**Which pressure gives ZnSe (zinc blende) the lattice parameter a we want**

So for ZnSe (zinc blende), we're looking for the pressure where the lattice parameter a comes out at 5.639 Å, within 0.003 Å. The runs are PBEsol+SOC, done in VASP. We can't pick any setting we like. We can run at 0, 0.5, 1 and 2 GPa, and only there.

We start at 2 GPa. That gives 5.587 Å. The last value was too low. We know pressure usually shortens the lattice parameters. That tells us the side to search. 1 GPa is next, and it gives 5.613 Å. Put a straight line through those two points. The target sits at roughly 0.00 GPa. We run 0 GPa, the nearest setting, and get 5.640 Å. Close enough to 5.639 Å. We can stop.